Tuning the minimum direct gap of Ba2TiSnO6 (P4/mmm) by biaxial strain in the (001) plane

Target: a minimum direct gap of 1.568 eV for Ba2TiSnO6 (P4/mmm), within 0.020 eV. Setting: biaxial strain in the (001) plane. Method: PBEsol+U in SIESTA. Structural relaxation was done separately, with PBE. Calculations are available only at 0, +1.5, +3 and +4.5 %.

A first run at 0 % yields 1.713 eV. The search began at an end of the available settings. That result exceeds the target. The next candidate is +3 %, on the only side left. It yields 1.429 eV. A linear estimate from the last two runs gives about +1.5 %. We run at +1.5 %, the closest setting, and obtain 1.571 eV. The result lies within the tolerance. The search ends after three runs.